Which of 12 films with (10-10) faces that contain oxygen has an ionisation energy of 5.949 eV, within 0.100 eV, is determined with PBEsol in the unnamed plane-wave code, the ionisation energy being calculated for one candidate at a time.

The mean nearest-neighbour distance of each candidate is known from earlier calculations and is listed below.

| candidate | crystal structure | film | mean nearest-neighbour distance (Å) |
|---|---|---|---|
| ZnO(10-10) | wurtzite | 5.6 Å | 1.87 |
| Mg2Zn3CdO6(10-10) | P31m | 9.9 Å | 1.94 |
| MgZn2Cd3O6(10-10) | P31m | 10.1 Å | 1.98 |
| CdO(10-10) | wurtzite | 9.4 Å | 2.12 |
| K2Ge2Pb2O7(10-10) | P-3 | 10.0 Å | 1.96 |
| WTeO6(10-10) | R-3 | 5.9 Å | 1.80 |
| LaYO3(10-10) | R32 | 6.9 Å | 2.19 |
| AlInO3(10-10) | P6_3/mmc | 8.5 Å | 1.91 |
| MgZnO2(10-10) | R-3m | 3.5 Å | 1.98 |
| SrNiO3(10-10) | P6_3mc | 13.9 Å | 2.00 |
| AlCuO2(10-10) | P6_3/mmc | 4.9 Å | 1.83 |
| SiO2(10-10) | P3_121 | 10.0 Å | 1.60 |

The choice is guided by earlier results for films with (10-10) faces that contain oxygen, in which those with a larger mean nearest-neighbour distance mostly have a lower ionisation energy.

1. The search starts with CdO(10-10), giving 5.705 eV.
2. Too low a value is obtained, so the search moves to a smaller mean nearest-neighbour distance. For SrNiO3(10-10), with 2.00 Å, the result is 4.142 eV.
3. The result for SrNiO3(10-10) moved away from the target, against the rule of thumb, so the mean nearest-neighbour distance is not all that counts. The search is continued. As the value is too low, WTeO6(10-10) is calculated next, its mean nearest-neighbour distance being smaller at 1.80 Å. The result is 8.559 eV.
4. A mean nearest-neighbour distance of about 1.92 Å is estimated for the target by a straight line through the last two points. AlInO3(10-10), with 1.91 Å, comes nearest and yields 5.778 eV.
5. A straight line through the last two results places the target at a mean nearest-neighbour distance of about 1.90 Å. Of the remaining candidates, ZnO(10-10) comes nearest (1.87 Å) and gives 5.850 eV.

The crystal sought is thus found after five runs.